### Finding the pressure at which KOs2S6 (Fd-3m) reaches a chosen volume per atom

For KOs2S6 (Fd-3m), the question is what pressure gives a volume per atom of 22.886 Å³, within 0.100 Å³. Runs at different settings were calculated in VASP with r2SCAN. Only a fixed set of settings is available for the runs, namely 0, 2, 4 and 8 GPa.

At 0 GPa, the first calculation gives 23.749 Å³.
The current result is too high. From physics it is known that pressure lowers the volume per atom. Following this, the next run used 2 GPa and gave 22.853 Å³.
This meets the target of 22.886 Å³ within the tolerance, and the search ends.